Which biaxial strain in the (0001) plane gives CsMnI3 (P6_3/mmc) a density of 4.39 g/cm³, within 0.01 g/cm³? Each run is a PBE calculation in GPAW 26.7.0. Calculations can be done at 0, +1, +2 and +3 % only.

Starting at +2 %, the result is 4.32 g/cm³.

So far the result is too low. Because stretching a crystal usually lowers its density, the search moves to +1 %. The result there is 4.39 g/cm³.

This meets the target within the tolerance, and no further runs are needed.